We search 11 crystals of space group Pm-3m that contain germanium for a Young's modulus of 104 GPa. The tolerance is 2 GPa. Candidates are calculated one after the other with PBEsol in VASP 6.6.1.

For each candidate, the formation energy is known from earlier calculations. The values are as follows.

| candidate | formation energy (eV/atom) |
|---|---|
| Fe3GeC | −0.081 |
| Mg8GeSn3 | −0.223 |
| Ca3GeP | −0.579 |
| Ge4Te3Se | −0.102 |
| Ba3GeSe4 | −1.431 |
| GePb3Se4 | −0.423 |
| Ba3GeTe4 | −1.172 |
| Ba3GeS4 | −1.492 |
| Mg8Si3Ge | −0.190 |
| Ba3GeO4 | −2.011 |
| Mg8GePb3 | −0.127 |

In earlier results for crystals of space group Pm-3m that contain germanium, a higher Young's modulus mostly comes with a higher formation energy. Candidates are chosen with this in mind.

A first calculation, for GePb3Se4, gives 83 GPa.

Since this is too low, a crystal with a higher formation energy is taken next: Mg8GeSn3, with a formation energy of −0.223 eV/atom, which gives 72 GPa.

The result for Mg8GeSn3 moved away from the target, against the rule of thumb. So formation energy is not all that counts. The search goes on. Since the value is too low, we try Fe3GeC. Its formation energy of −0.081 eV/atom is higher. The result is 392 GPa.

A straight line through the last two results puts the target at a formation energy of about −0.209 eV/atom. Of the remaining candidates, Mg8Si3Ge comes nearest, at −0.190 eV/atom. It gives 104 GPa.

This crystal matches the target of 104 GPa. No further candidates are needed.